## Search for a given minimum direct gap among crystals of space group P-3m1

The question was which of 11 crystals of space group P-3m1 had a minimum direct gap of 3.79 eV, within 0.10 eV. The minimum direct gap was calculated for one candidate at a time with HSE06 in VASP. The geometries used here came from an earlier relaxation with PBE. Each candidate's mean atomic mass had been known before the search and is given here.

| candidate | mean atomic mass (u) |
|---|---|
| BaMg2P2 | 49.58 |
| SiGe2 | 57.78 |
| Mg2SiO4 | 20.10 |
| ScAlCu2O4 | 32.88 |
| Sr3MgNb2O9 | 41.13 |
| Mg2ZnO3 | 27.00 |
| BaMg2Sb2 | 85.89 |
| HfTi2Pb3O9 | 69.32 |
| Ce2ZrO6 | 51.94 |
| YGa2N3 | 45.06 |
| ScGaCu2O4 | 38.22 |

Earlier results for crystals of space group P-3m1 showed that those with a higher mean atomic mass mostly had a smaller minimum direct gap, and this guided the choice of candidates. The first candidate was Mg2SiO4, whose minimum direct gap came out as 4.57 eV. Since the value exceeded the target, the next candidate was ScAlCu2O4, with a higher mean atomic mass of 32.88 u. Its result was 3.74 eV. This was the crystal sought, and the search ended after two runs.